# Determination of the pressure at which HfNbSe4 (P2/m) reaches a specified lattice parameter a

The question addressed here is what pressure gives HfNbSe4 (P2/m) a lattice parameter a of 5.901 Å, within 0.010 Å. It is answered by a sequence of r2SCAN+D3(BJ) calculations in VASP 6.6.1. Calculations are available only at the following settings: 0, 1, 2, 3 and 4 GPa.

The initial setting is 0 GPa, and the corresponding result is 6.196 Å.
So far the result is too high. It is known that pressure usually shortens the lattice parameters. The search therefore moves to 1 GPa, which yields 6.093 Å.
A linear estimate based on the last two results places the target near 2.9 GPa. The closest setting that can be used is 3 GPa, and it yields 5.957 Å.
A straight line through the last two runs reaches the target at about 3.8 GPa. The nearest available setting is 4 GPa, which gives 5.907 Å.
The result is within the tolerance, so no further run is needed. In total, four runs were made.